This search fixes the biaxial strain in the (001) plane for which BaSrZr2O6 (Amm2) reaches a mean nearest-neighbour distance of 2.258 Å, give or take 0.001 Å. Calculations: SevenNet-0, SevenNet. The setup allows runs at 0, +1.2, +2.4 and +3.6 % and at no other settings.

Starting point 0 %. Result: 2.240 Å. The value so far is too low. Since stretching a crystal usually moves its atoms apart, the next run moves to +1.2 %, which gives 2.249 Å. We fit a straight line to the last two runs, which hits the target near +2.4 %. The run at +2.4 %, closest to that, gives 2.258 Å. The value is close enough to 2.258 Å, so the search closes after three runs.

All runs so far appear here in order:

| strain (%) | mean nearest-neighbour distance (Å) |
|---|---|
| 0 | 2.240 |
| 1.2 | 2.249 |
| 2.4 | 2.258 |